The mean nearest-neighbour distance of GaAl3As4 (Amm2) should come to 2.457 Å, within 0.003 Å. The question is which biaxial strain in the (100) plane achieves this, and PET-MAD-S 1.6 calculations in UPET settle it. Runs were possible at a fixed set of values, namely -2.4, -1.2, 0, +1.2 and +2.4 %.

We start at -1.2 %. The result is 2.438 Å. The result is too low. Basic physics says that stretching a crystal usually moves its atoms apart. This makes +1.2 % the sensible next setting. It returns 2.466 Å.

Drawing a straight line through the last two results points to about +0.4 %. The closest setting we can use is 0 %. It gives 2.458 Å. The value falls within the tolerance. With three runs, the search is complete.